Sought: the thickness of a film with (11-20) faces that gives Ga2InSbAs2 (P3m1) an ionisation energy of 4.77 eV ± 0.02 eV. Method: PBE. Program: the unnamed code. Calculations are available only at 4.3, 6.4, 8.6 and 10.7 Å.

An initial calculation at 4.3 Å gives 5.07 eV. Run 1 was placed at a boundary setting and returned a value above the target. All remaining candidates lie on one side of it. The next run, at 6.4 Å, returned 4.87 eV. Right direction, insufficient step. Continuing to 8.6 Å gives 4.81 eV. The value moved toward the target without reaching it, so the setting is taken further, to 10.7 Å. Result: 4.77 eV. This is within the tolerance of the target, and the search ends.